### Control of the density of Si7Sn9 (Cm) by the biaxial strain in the (001) plane

For Si7Sn9 (Cm), the biaxial strain in the (001) plane is sought at which the density comes to 4.56 g/cm³ within 0.01 g/cm³. The runs use PBEsol in VASP. Calculations are available only at the following settings: 0, +1.2, +2.4 and +3.6 %.

The first run, at 0 %, gives 4.73 g/cm³. The value so far is too high. Since stretching a crystal usually lowers its density, the next run uses +1.2 %, which gives 4.67 g/cm³. The last two runs, joined by a straight line, meet the target at about +3.4 %. The run at +3.6 %, the nearest available, gives 4.56 g/cm³. This is within the tolerance, which ends the search after three runs.